The aim is to find, among 12 films that contain lithium, one with an electron affinity of 3.427 eV (tolerance 0.100 eV). Each candidate is calculated in turn with LAK in VASP. Prior to these runs, each structure was relaxed with PBEsol. Earlier calculations give the band gap of each candidate:

<table>
<tr><th>candidate</th><th>crystal structure</th><th>film</th><th>band gap (eV)</th></tr>
<tr><td>LiAlO2(001)</td><td>P4_12_12</td><td>7.8 Å</td><td>4.3</td></tr>
<tr><td>LiInTe2(11-20)</td><td>P3m1</td><td>9.0 Å</td><td>1.7</td></tr>
<tr><td>LiH(110)</td><td>rock salt</td><td>18.3 Å</td><td>3.8</td></tr>
<tr><td>Li2ZrF6(10-10)</td><td>P-31m</td><td>12.9 Å</td><td>7.5</td></tr>
<tr><td>LiCuO2(100)</td><td>C2/m</td><td>12.5 Å</td><td>0.7</td></tr>
<tr><td>LiCoO2(11-20)</td><td>R-3m</td><td>7.0 Å</td><td>0.4</td></tr>
<tr><td>LiI(001)</td><td>rock salt</td><td>14.8 Å</td><td>5.2</td></tr>
<tr><td>LiCl(001)</td><td>rock salt</td><td>7.7 Å</td><td>6.7</td></tr>
<tr><td>LiNbO3(001)</td><td>C2/c</td><td>19.6 Å</td><td>3.0</td></tr>
<tr><td>Li4NF(001)</td><td>I4_1/a</td><td>9.8 Å</td><td>0.9</td></tr>
<tr><td>LiAg2BrCl2(11-20)</td><td>P3m1</td><td>3.8 Å</td><td>3.2</td></tr>
<tr><td>Li4PCl(11-20)</td><td>R-3m</td><td>10.5 Å</td><td>1.6</td></tr>
</table>

For films that contain lithium, earlier results mostly pair a larger band gap with a smaller electron affinity, and this guides the search.

The search begins with LiAlO2(001), at 2.325 eV. Since the value is too low, we pick LiNbO3(001) with its smaller band gap (3.0 eV) and obtain 3.547 eV. From a straight line through the last two points, the band gap should be near 3.1 eV. We choose LiAg2BrCl2(11-20), with 3.2 eV, and obtain 3.411 eV. The target, 3.427 eV, is met within tolerance, so the search ends with this crystal after three runs.